The pressure is to be found at which CuPt (R-3m) has a mean nearest-neighbour distance of 2.631 Å, within 0.001 Å. Calculations are done with PBEsol in VASP 6.6.1. The available settings are limited to 0, 1.5, 3 and 6 GPa.

At 0 GPa, the first result is 2.637 Å. The value so far is too high. Since pressure usually brings the atoms closer together, 3 GPa was run next. It gave 2.625 Å.

A straight line through the two latest results meets the target at about 1.5 GPa. The setting 1.5 GPa is taken as nearest and gives 2.631 Å. The target is reached within the tolerance, and the search is stopped.